**Solution sheet: elastic constant C11 of crystals of three elements**

We look for a crystal with an elastic constant C11 of 349 GPa, allowing 10 GPa. There are 10 candidates, all crystals of three elements. The calculations use MACE-MPA-0 in MACE 0.3.16, one candidate at a time.

Earlier calculations give the mean nearest-neighbour distance of each candidate. The table lists them.

```
candidate,structure,mean nearest-neighbour distance (Å)
TiCu2W,P4/mmm,2.7138
FeCoPt,I4mm,2.5581
Fe6CoNi,P4/mmm,2.4781
SrCrO4,I4_1/amd,1.8203
Hf2NbO6,P-3m1,2.1864
Ge3SnPb2,I-4m2,2.7102
Cs4SeS,R-3m,3.5909
Co3Ni4Cu3,P4mm,2.4847
Sc6InN7,R-3m,2.2588
GaInSb2,P4/mmm,2.9802
```

Earlier results for crystals of three elements help here. In these, the elastic constant C11 is mostly lower when the mean nearest-neighbour distance is larger. We begin with Co3Ni4Cu3 and get 313 GPa. Below the target. The next candidate, Fe6CoNi, has a smaller mean nearest-neighbour distance of 2.4781 Å. It gives 343 GPa. The result meets 349 GPa. This is the crystal we sought, found after two runs.